Using tblite 0.8.0 with GFN1-xTB, we change the biaxial strain in the (001) plane for GaInP2 (Pmn2_1) until its density lies within 0.01 g/cm³ of 4.33 g/cm³. Only -2.25, -1.5, -0.75 and 0 % are available as settings for the runs.

The run at 0 % comes first and returns 4.26 g/cm³. The current result is too low. Because stretching a crystal usually lowers its density, the step goes to −1.5 %. It gives 4.32 g/cm³. The result is close enough to 4.33 g/cm³, and the search ends here.